LDA calculations in CP2K locate the biaxial strain in the (0001) plane that gives GeBiSb3Te7 (P3m1) a band gap of 0.214 eV, within 0.008 eV. The crystal structures come from an earlier relaxation with r2SCAN+rVV10. We can run calculations only at -1.5, -0.75, 0, +0.75 and +1.5 %.

Starting at 0 %, the result is 0.301 eV. The value exceeds the target. A single run gives no direction, so we try -0.75 % next and get 0.343 eV. From the last two runs, a linear estimate gives about +1.55 %. The closest setting is +1.5 %, and it gives 0.209 eV. That result meets the tolerance, and the search ends after three runs.